The task is to find the thickness of a film with (100) faces that brings the mean nearest-neighbour distance of GeO2 (rutile) to 1.867 Å, within 0.002 Å. Each run uses PBEsol in GPAW 26.7.0. Only the settings 4.4, 6.6, 8.9 and 11.1 Å are available for this search.

A first run at 4.4 Å returns 1.833 Å. The opening run takes the outermost setting and falls short of the target. No setting lies further out, so the next candidate is 6.6 Å. It gives 1.857 Å.

The last step moved the right way but not far enough, so the next run goes further, to 8.9 Å. It gives 1.863 Å. The value moved toward the target without reaching it. A run further on, at 11.1 Å, gives 1.868 Å. This meets the target of 1.867 Å within the tolerance, so no further run follows.